Screening of crystals of space group I4/mmm that contain oxygen by minimum direct gap

Among 11 crystals of space group I4/mmm that contain oxygen, a crystal with a minimum direct gap of 2.670 eV, within 0.100 eV, is sought. Calculations with LDA in FLEUR MaX-R8.1 are carried out for one candidate after another. The geometries were taken from an earlier relaxation with r2SCAN. For all candidates, the mean atomic mass is known beforehand. The values are listed below.

| candidate | mean atomic mass (u) |
|---|---|
| Sr2SiO4 | 38 |
| Ca2SiO4 | 25 |
| Ba2SiO4 | 52 |
| Ta2PbBi2O9 | 81 |
| BaTa2Bi2O9 | 76 |
| CaO2 | 24 |
| Ba2SnO4 | 65 |
| InO | 65 |
| SrO2 | 40 |
| Ba3In2O6 | 67 |
| Bi2SeO2 | 106 |

A trend known from earlier results for crystals of space group I4/mmm that contain oxygen was used: a higher mean atomic mass mostly goes with a smaller minimum direct gap. The search begins with Bi2SeO2, which gives 1.309 eV. With the result too low, Ta2PbBi2O9 is taken next, as its mean atomic mass of 81 u is lower. It gives 2.614 eV. The target of 2.670 eV is matched within the tolerance by this crystal, and the search was closed after two runs.